Searching crystals of space group Cm that contain phosphorus for a given longitudinal speed of sound

Among 12 crystals of space group Cm that contain phosphorus, we look for one with a longitudinal speed of sound of 5.18 km/s, to within 0.06 km/s. Each candidate is calculated in turn, with PBE in the unnamed code. The mean atomic mass is already known for every candidate, as listed below.

```
candidate     mean atomic mass (u)
K4Na2Al2As3P                    43
Ga4In2As3P3                     69
AlInP2                          51
Al5InAs5P                       55
Al3InSb2P2                      63
Ga5InP6                         54
Al2GaB3P6                       28
Ca2Be4As3P                      37
AlGaIn2AsP3                     62
Al6Sb3AsP2                      55
Al4SbAs2P                       51
Al6As5P                         47
```

We can use a trend from earlier results. For crystals of space group Cm that contain phosphorus, the longitudinal speed of sound is mostly lower where the mean atomic mass is higher.

First up is AlInP2, with a longitudinal speed of sound of 5.81 km/s. That is too high, so next we take a crystal with a higher mean atomic mass: Al5InAs5P, whose mean atomic mass is 55 u. It gives 5.55 km/s. A straight line through the last two results puts the target at a mean atomic mass of about 61 u. Of those left, AlGaIn2AsP3 comes nearest (62 u), and it gives 5.19 km/s. This crystal meets the target, and we stop after three runs.